Aim: find which of 9 crystals that contain selenium has a band gap of 0.70 eV, within 0.06 eV. The band gap is calculated with PBEsol+U in Quantum ESPRESSO 7.5, one candidate at a time. The structures used here come from a relaxation with PBEsol. That step came first. Each candidate's mean atomic mass is already available:

```
candidate,mean atomic mass (u)
ZnCdSe2 (P3m1),83.9
Zn5SeS4 (R3m),53.4
Hg5SeS4 (R3m),121.0
ZnHgSeS (P3m1),94.3
Zn2SeS (P3m1),60.4
ZnPbSeS (P3m1),95.9
Hg2SeS (P3m1),128.1
ZnCdSeS (P3m1),72.2
Cd2SeS (P3m1),84.0
```

For crystals that contain selenium, earlier results link mean atomic mass and band gap. A higher mean atomic mass mostly comes with a smaller band gap. The choice below follows this. The search starts with ZnPbSeS. Result: 0.63 eV. Below the target. Next candidate: ZnHgSeS, with a lower mean atomic mass of 94.3 u. Result: 0.00 eV. This step went away from the target, although the rule of thumb said otherwise. So the mean atomic mass does not explain everything. ZnHgSeS is set aside, and the search continues. As the result is too low, Zn2SeS is chosen next, its mean atomic mass of 60.4 u being lower. It produces 1.54 eV. A linear estimate places the target near a mean atomic mass of 78.9 u. The next candidate is ZnCdSe2 (83.9 u), the closest of those remaining, with a result of 0.69 eV. It matches 0.70 eV within the tolerance. The search ends with this crystal.